## Locating a target lattice parameter c for FeBN2 (P-3m1) by scanning the pressure

The target is a lattice parameter c of 12.4284 Å (within 0.0500 Å) for FeBN2 (P-3m1). Calculations with rev-vdW-DF2 in VASP locate the required pressure. Within this study, simulations are restricted to 0, 2, 4 and 8 GPa.

At 0 GPa, the initial calculation yields 13.0667 Å. The value so far is too high. Since pressure usually shortens the lattice parameters, the next run uses 2 GPa and gives 12.6727 Å. From a straight line through the two latest results, the target lies near 3.2 GPa. We use 4 GPa, the closest setting, and obtain 12.4130 Å. Agreement with the target of 12.4284 Å is within the tolerance, which concludes the search after three runs.